I looked for the strain along [0001] under uniaxial stress that brings the volume per atom of Y3InN4 (R-3m) to 14.31 Å³, within 0.01 Å³, using SevenNet-l3i5 in SevenNet. Keep in mind that runs are only possible at -2.4, -1.6, -0.8 and 0 %, so the answer has to be one of those settings.

The first run, at 0 %, gives 14.37 Å³. The current value is too high, and stretching a crystal usually gives it more volume. That makes -1.6 % the sensible next step. It gave 14.25 Å³.

From the last two runs, a linear estimate gives about -0.80 %. The next run is at -0.8 %, the closest setting available, and it gives 14.31 Å³. This one is inside the tolerance, which ends the search.